**Search over biaxial strain in the (110) plane for a prescribed density of GeO2 (rutile)**

Objective: find the biaxial strain in the (110) plane at which the density of GeO2 (rutile) reaches 5.68 g/cm³ within 0.01 g/cm³. Each run is a PBE calculation in CP2K. Runs are available only at the following settings: 0, +0.75, +1.5 and +2.25 %.

The first run is made at 0 % and gives 5.82 g/cm³. The current result is too high. It is known that stretching a crystal usually lowers its density. Accordingly, +0.75 % is chosen next. Result: 5.75 g/cm³. A straight line through the last two runs reaches the target at about +1.50 %. The nearest available setting is +1.5 %, which gives 5.68 g/cm³. This value lies within the tolerance around the target of 5.68 g/cm³, so the search stops here.